Which of these 11 oxygen-doped crystals that contain nitrogen reaches a change in volume per atom of 0.9 % within 0.1 %? Running them in turn with SevenNet-l3i5 in SevenNet.

Distance to the site's neighbours of the candidates, from earlier calculations:

```
candidate  crystal structure                     defect  mean distance to neighbours (Å)
Zr2AlN              P6_3/mmc  O-doped, cell of 32 atoms                           2.3016
YSc2N3                I4/mmm  O-doped, cell of 30 atoms                           2.3677
Zr2CN                 P4/mmm  O-doped, cell of 32 atoms                           2.3998
Sc5InN6                P-3m1  O-doped, cell of 36 atoms                           2.3133
Zr4C3N                 Pm-3m  O-doped, cell of 32 atoms                           2.4030
Na2BrN                 P-6m2  O-doped, cell of 32 atoms                           1.4245
LaY2N3                 P-3m1  O-doped, cell of 24 atoms                           2.5703
TaNb3PN3                  Pm  O-doped, cell of 32 atoms                           2.3744
Ta6CN2                 P-31m  O-doped, cell of 27 atoms                           2.2170
YSc4GaN6                P2/m  O-doped, cell of 24 atoms                           2.3516
InAlN2                  P3m1  O-doped, cell of 36 atoms                           2.2130
```

For oxygen-doped crystals that contain nitrogen, a larger distance to the site's neighbours mostly goes with a smaller change in volume per atom. That is from earlier results. We use it to pick the next candidate.

O-doped Zr2CN first. Result: −0.5 %. Under target, so smaller distance to the site's neighbours next. Candidate O-doped InAlN2, distance to the site's neighbours 2.2130 Å. Result: 0.2 %. Too low a result points to a smaller distance to the site's neighbours, and O-doped Na2BrN, at 1.4245 Å, is calculated next, yielding 4.1 %. Result: none. Wanted a crystal with a distance to the site's neighbours between 1.4245 Å and 2.2130 Å. This follows from the results so far and the rule that guided the search. No remaining candidate has a value there. O-doped InAlN2 was nearest, at 0.2 %.